MACE-MPA-0+D3(BJ) calculations with MACE locate the biaxial strain in the (11-20) plane giving Mg2TeS (P3m1) a density of 3.190 g/cm³ (tolerance 0.006 g/cm³). Calculations are available only at -2, -1, 0, +1 and +2 %.

We begin at 0 % and obtain 3.146 g/cm³. The result so far is too low. Given that stretching a crystal usually lowers its density, -1 % is run next and yields 3.176 g/cm³. The step went the right way but not far enough, so -2 % follows. It gives 3.206 g/cm³. No setting meets the target of 3.190 g/cm³. It lies between the results for the neighbours -2 % and -1 %, both outside tolerance. -1 % comes closest, at 3.176 g/cm³, and a straight line between the two gives about -1.5 %.